### W3MoO12 (Amm2): matching a target uniaxial stress by varying the strain along [010] under uniaxial stress

The task was to set the strain along [010] under uniaxial stress so that W3MoO12 (Amm2) had a uniaxial stress of 5.22 GPa, within 0.50 GPa. Calculations with PET-MAD-S 1.6 in UPET answered it. We could run the calculations at -2.4, -1.2, +1.2 and +2.4 % and at no other settings.

First we tried -2.4 %. That gave -5.10 GPa. More stretching needs more tensile stress. The value so far was too low, so this fixed the side to search. We ran -1.2 % and obtained -2.51 GPa. The linear estimate from the last two runs was about +2.4 %. The nearest setting we could use was +2.4 %. There the value was 4.88 GPa. The target was 5.22 GPa, and this result fell within the tolerance. The search ended.